The question is at which biaxial strain in the (11-20) plane the volume per atom of YSc3In4N8 (P3m1) reaches 15.212 Å³, within 0.030 Å³. This can be answered with calculations using r2SCAN in VASP. Of all the settings one might want, only -3, -2, -1 and 0 % can actually be computed.

I started at 0 %, which gives 15.409 Å³. Here it helps to recall that stretching a crystal usually gives it more volume. The value is currently too high, so the next run uses -2 % and gives 15.132 Å³. From a straight line through the two most recent results, the target should be at about -1.4 %. The run at -1 %, as close as possible to that, gives 15.265 Å³. The neighbouring settings -2 % and -1 % give results on either side of 15.212 Å³, but both miss the tolerance, and there is nothing in between to try. The better of the two is -1 %, with 15.265 Å³. Linear interpolation between them suggests the target would be reached at about -1.4 %.